We screen 9 crystals with the zinc-blende structure for an electronic permittivity of 5.371, with a tolerance of 0.200. Each calculation uses r2SCAN+D3(BJ)-ATM in the unnamed code and treats a single candidate. Known values of the band gap, from earlier calculations, are listed for each candidate in the table.

```
candidate,band gap (eV)
BP,1.40
GaP,1.83
BN,5.01
ZnSe,1.92
AlP,1.91
ZnS,2.75
BAs,1.37
BSb,0.85
ZnTe,1.86
```

Earlier results for crystals with the zinc-blende structure show that a larger band gap mostly goes with a lower electronic permittivity. This trend guides the choice of candidates.

Our first candidate, BN, yields 4.450. The result is too low. We therefore pick a crystal with a smaller band gap: ZnS, at 2.75 eV. It gives 5.432. It matches 5.371 within the tolerance. The search ends after two runs.